The aim of this experiment is to find the biaxial strain in the (001) plane at which VMnPN (Cc) has a strain normal to the plane of -1.55 %, with a tolerance of 0.20 %. The runs use PBEsol in GPAW 26.7.0. Within this protocol, a run can be made at each of -1.6, -0.8, +0.8 and +1.6 %, and at no setting outside this list.

Starting at -0.8 %, the result is 0.75 %. So far the result is too high. It is known that a crystal that is stretched in a plane usually gets thinner across it. The search therefore continues with +0.8 %, and the calculation returns -0.80 %. The last two runs, joined by a straight line, point to roughly +1.57 %. The closest setting that can be used is +1.6 %, and it yields -1.62 %. The result lies close enough to the target of -1.55 %, and the search stops after three runs.

For reference, every run from the steps above is collected here in the order it was made.

| strain (%) | normal strain (%) |
|---|---|
| -0.8 | 0.75 |
| 0.8 | -0.80 |
| 1.6 | -1.62 |